The task: find one of 10 sheets that contain antimony whose minimum direct gap is 1.476 eV, within 0.020 eV. We calculate candidates one by one with PBE in Quantum ESPRESSO.

For each candidate, earlier calculations provide the mean nearest-neighbour distance. We list these values below.

```
candidate  mean nearest-neighbour distance (Å)
InSbTe3                                 3.0052
InSbTe2S                                2.8768
BiSbTeSe2                               2.9258
InSbS3                                  2.6607
BiSbTe2S                                2.9519
InSbSe3                                 2.7917
ScSbTe2S                                2.8221
BiSb3S6                                 2.5171
PbSb2Te4                                3.1099
Sb2Te2Se                                2.9753
```

Earlier data on sheets that contain antimony show a trend. Those with a larger mean nearest-neighbour distance mostly have a smaller minimum direct gap. We let this trend guide the search.

First we calculate InSbSe3. We get 1.233 eV.

The value falls short. We choose InSbS3, whose mean nearest-neighbour distance of 2.6607 Å is smaller. The calculation yields 1.482 eV.

This is the crystal we are looking for, so the search ends.